9 crystals that contain tellurium. Looking for a maximum zone-centre phonon frequency without LO shift of 125 cm⁻¹ (within 10 cm⁻¹). One calculation per candidate, SevenNet-0 in SevenNet. Earlier calculations give the mean nearest-neighbour distance of each candidate. They are listed below.

```
candidate,structure,mean nearest-neighbour distance (Å)
LiScTe2,R3m,2.746
La4TeSO4,Cmmm,2.599
In2TeS,R-3m,2.962
Sn3Te2S,P-3m1,3.074
NaCrTe2,R-3m,2.900
Eu2TeSe,R-3m,3.152
SrGeTeSe6,P312,2.640
BaCaMgTeO6,F-43m,2.142
Mg7HgTe2S6,P3m1,2.513
```

For crystals that contain tellurium, a larger mean nearest-neighbour distance mostly goes with a lower maximum zone-centre phonon frequency without LO shift. That is from earlier results. We use it to pick the next candidate.

1. First calculation, Sn3Te2S: 185 cm⁻¹.
2. Over target, so larger mean nearest-neighbour distance next. Candidate Eu2TeSe, mean nearest-neighbour distance 3.152 Å. Result: 122 cm⁻¹.

This crystal is the one we wanted. Search done after two runs.